# Finding the shear strain between [110] and [001] at which ZnTe (zinc blende) reaches a target band gap

The question addressed here is which shear strain between [110] and [001] brings the band gap of ZnTe (zinc blende) to 1.214 eV, to within 0.010 eV, and it is answered by a series of PBEsol calculations with VASP 6.6.1. Within the present set of calculations, the setting can take only the values 0, +1.5, +3 and +4.5 %, and values in between are not accessible.

We begin at +1.5 %, where the calculation yields 1.184 eV. The first value is below the target, and to learn which direction to take, we perform a second run at 0 %, where the result is 1.235 eV. No available setting meets the tolerance. The target of 1.214 eV lies between the results for the neighbouring settings 0 % and +1.5 %, but neither comes close enough. The closer of the two is 0 %, with 1.235 eV, and a straight line between the two results reaches the target at about +0.6 %.